The aim is to set the strain along [010] under uniaxial stress so that TiSiO4 (P2) reaches a minimum direct gap of 5.394 eV, to within 0.005 eV. Calculations with HSE06 in VASP 6.6.1 are used for this. Before these calculations, each crystal structure had been relaxed with r2SCAN. Only a fixed set of settings is allowed: -3.6, -2.4, -1.2 and 0 %.

The first run is at -2.4 %. It gives 5.364 eV. The result lies below the target, and one run gives no direction. So we also run at 0 %, which gives 5.297 eV. On a straight line through the last two results, the target lies at about -3.5 %. At -3.6 %, the nearest available setting, we get 5.396 eV. This meets the target of 5.394 eV. We stop here.